This section searches 8 films that contain carbon for a work function of 3.8 eV, with a tolerance of 0.1 eV. We compute the work function of one candidate after another with PBE in VASP.

Previous calculations provide the mean nearest-neighbour distance of all candidates, and the following table summarizes them.

| candidate | crystal structure | film | mean nearest-neighbour distance (Å) |
|---|---|---|---|
| TiMo3CN(100) | Imm2 | 4.3 Å | 2.10 |
| Nb2C(11-20) | CdI2 type | 6.3 Å | 2.11 |
| Zr2HfCN2(010) | Immm | 6.9 Å | 2.23 |
| HfNbC2(11-20) | R-3m | 6.4 Å | 2.11 |
| ZrHf2CN2(10-10) | P-3m1 | 8.4 Å | 2.14 |
| VC(001) | rock salt | 6.3 Å | 2.01 |
| CrTeC(100) | Pmn2_1 | 8.5 Å | 2.01 |
| HfTi2CN2(001) | Immm | 13.9 Å | 2.13 |

The choice of the next candidate follows a trend seen in earlier results for films that contain carbon: a larger mean nearest-neighbour distance mostly comes with a smaller work function.

A first calculation, for Nb2C(11-20), returns 3.3 eV. We are below the target and move to VC(001), whose mean nearest-neighbour distance of 2.01 Å is smaller. This gives 4.1 eV. The value lies above the target. We therefore choose TiMo3CN(100), with a larger mean nearest-neighbour distance of 2.10 Å, and obtain 3.8 eV. This crystal matches the target 3.8 eV and ends the search after three runs.